Share of F replaced by H required for a target refractive index at 589 nm in CaF2 (fluorite)

The question was at which share of F replaced by H the refractive index at 589 nm of CaF2 (fluorite) reached 1.75, within 0.02. It was answered with LDA calculations in Elk 10.4.9. The geometries used here came from an earlier relaxation with HSE06. Runs were available for 0, 37.5, 50, 87.5 and 100 %, and only for these.

At 0 %, the starting point, the result was 1.54. The value from the first run was too low. That run had used an extreme setting, so all remaining settings lay on one side of it, and 50 % came next, giving 1.80. The straight line through the last two points crossed the target at about 40 %. At 37.5 %, the nearest setting, the result was 1.74. Since this met the target within the tolerance, the search was complete after three runs.